Goal: pick, from 8 films that contain cadmium, a crystal with an ionisation energy of 5.799 eV within 0.030 eV. The ionisation energy comes from HSE06 runs in the unnamed plane-wave code, one candidate at a time. These calculations use structures previously relaxed with PBE.

For each candidate, the band gap is known from earlier calculations and appears in the following table.

| candidate | crystal structure | film | band gap (eV) |
|---|---|---|---|
| MgZn3Cd2O6(100) | C2 | 15.2 Å | 2.22 |
| MgCd3O4(010) | Cm | 8.9 Å | 2.22 |
| CdTe(10-10) | wurtzite | 16.2 Å | 1.85 |
| ZnCd4Te5(100) | Imm2 | 9.2 Å | 2.21 |
| In4CdAs4S(11-20) | R3m | 6.5 Å | 1.24 |
| Cd2Hg2SeS3(11-20) | P3m1 | 10.7 Å | 2.08 |
| Cd5Te4Se(11-20) | R3m | 9.2 Å | 2.09 |
| Mg3Zn4Cd2O9(010) | – | 15 Å, Cd at the surface | 2.27 |

Earlier results for films that contain cadmium show that a larger band gap mostly goes with a higher ionisation energy. This guides the choice of the next candidate.

The first calculation, for MgCd3O4(010), returns an ionisation energy of 6.579 eV. Above target. Next comes CdTe(10-10), with a smaller band gap (1.85 eV), and the result is 5.795 eV. This crystal satisfies the target of 5.799 eV within the tolerance, and the search closes after two runs.